# Target density: a search among crystals of space group P4mm that contain oxygen

Target: a density of 2.920 g/cm³, within 0.200 g/cm³, among 11 crystals of space group P4mm that contain oxygen. Candidates are calculated sequentially with PW91 in SIESTA.

Each candidate's mean atomic mass has already been determined and is shown in the following table.

| candidate | mean atomic mass (u) |
|---|---|
| HfTiPb2O6 | 74 |
| NaTiO3 | 24 |
| ZrTiPb2O6 | 65 |
| VInAg2O5 | 51 |
| Ba2ZrTiO6 | 51 |
| InAg2SbO5 | 59 |
| KTiO3 | 27 |
| TaNbP2O10 | 35 |
| Mg2ZnCdO4 | 36 |
| WMoO6 | 47 |
| Ba2SrTi3O9 | 43 |

In earlier results for crystals of space group P4mm that contain oxygen, crystals whose mean atomic mass is higher mostly have a density that is higher as well. This trend steers the search. The search starts with Mg2ZnCdO4. Its density comes out at 5.473 g/cm³. The result lies above the target. We therefore move to a lower mean atomic mass and try NaTiO3 (24 u), which gives 2.920 g/cm³. This is the crystal the search was looking for, so it ends here.